Among 12 crystals that contain antimony, one with a bulk modulus of 53.0 GPa (tolerance 2.0 GPa) is sought. Each candidate is calculated separately, PET-OMat-S in UPET. The table lists the mean nearest-neighbour distance of each candidate, taken from earlier calculations.

| candidate | structure | mean nearest-neighbour distance (Å) |
|---|---|---|
| Al3Ga3Sb4As2 | Pm | 2.59 |
| MnFeSb | P4/nmm | 2.56 |
| Al2GaSb3 | Imm2 | 2.69 |
| AlIn4Sb4As | P1 | 2.70 |
| InNiPdSb | Pmn2_1 | 2.62 |
| Mn2AlSb | P2_1 | 2.56 |
| NaSc3HgSbAs3 | R3m | 2.73 |
| K3ZnHg2Sb3 | R32 | 3.07 |
| Al5In3Sb8 | Cm | 2.73 |
| TlSbTe2 | R-3m | 3.20 |
| Ga4SbAs2N | Pm | 2.27 |
| AlGaIn2Sb4 | Cm | 2.74 |

In earlier results for crystals that contain antimony, mean nearest-neighbour distance and bulk modulus mostly move in opposite directions: a larger mean nearest-neighbour distance goes with a lower bulk modulus. The next candidate is chosen on that basis.

First candidate: Mn2AlSb, bulk modulus 109.3 GPa.

Too high. K3ZnHg2Sb3, whose mean nearest-neighbour distance is 3.07 Å, is larger in mean nearest-neighbour distance and gives 21.1 GPa.

Too low. AlGaIn2Sb4, whose mean nearest-neighbour distance is 2.74 Å, is smaller in mean nearest-neighbour distance and gives 40.2 GPa.

To bring the value up, InNiPdSb is chosen for its smaller mean nearest-neighbour distance (2.62 Å). Result: 90.1 GPa.

A straight line through the last two results puts the target at a mean nearest-neighbour distance of about 2.71 Å. Nearest remaining: AlIn4Sb4As (2.70 Å), which gives 41.0 GPa.

Drawing a straight line through the last two results gives about 2.68 Å for the mean nearest-neighbour distance. Of those left, Al2GaSb3 (2.69 Å) is nearest: 48.4 GPa.

The search ended without a match. Based on the results so far and the search rule, the wanted crystal should have a mean nearest-neighbour distance between 2.62 Å and 2.69 Å, but none of the untried candidates falls in that range. The closest result was that of Al2GaSb3, at 48.4 GPa.